Selecting among crystals that contain oxygen by density

Which of 8 crystals that contain oxygen has a density of 7.6 g/cm³, within 0.1 g/cm³? The density is calculated with RPBE+D3 in VASP 6.6.1, one candidate at a time.

Known values of the mean atomic mass for all candidates are given below.

| candidate | mean atomic mass (u) |
|---|---|
| HfO2 (P4_2/mnm) | 70.16 |
| SnO2 (rutile) | 50.24 |
| TiO2 (C2/m) | 26.62 |
| Cu2O (Pn-3m) | 47.70 |
| NiO (rock salt) | 37.35 |
| TiO2 (P4_2/mnm) | 26.62 |
| Al2O3 (R-3) | 20.39 |
| Sr3SnO (Pm-3m) | 79.51 |

Earlier data on crystals that contain oxygen show that the density is mostly higher where the mean atomic mass is higher. This holds for crystals that contain oxygen and directs the search.

1. A first calculation for TiO2 (P4_2/mnm) yields 4.1 g/cm³.
2. The target lies above this value, so HfO2, at a higher mean atomic mass of 70.16 u, is calculated next: 9.2 g/cm³.
3. A straight line through the last two results puts the target at a mean atomic mass of about 56.50 u. SnO2 comes nearest among those left, at 50.24 u, and gives 6.6 g/cm³.

Over three runs, no crystal with the wanted mean atomic mass was found. The rule guiding the search, together with the results, puts this value between 50.24 u and 70.16 u. None of the untried candidates lies in that interval. SnO2 came closest, at 6.6 g/cm³.